Which pressure gives Ti2NbMoN4 (P4/mmm) the lattice parameter a we want?

At which pressure does the lattice parameter a of Ti2NbMoN4 (P4/mmm) reach 3.055 Å, within 0.002 Å? I answer this with PET-OMat-S calculations in UPET. For this exercise, runs are possible at 0, 2, 4, 6 and 8 GPa only.

My first run, at 2 GPa, gives 3.058 Å. The current result is too high. I use the fact that pressure usually shortens the lattice parameters to choose the side, and run 6 GPa. The result is 3.043 Å. The target lies between the results at 2 GPa and 6 GPa, so I try 4 GPa, which lies between them. It gives 3.050 Å. Neither 2 GPa nor 4 GPa gives a result within the tolerance, although they are neighbours and 3.055 Å lies between their results. There is no setting in between to try. The closest is 2 GPa, at 3.058 Å, and a straight line between the two results suggests about 2.7 GPa.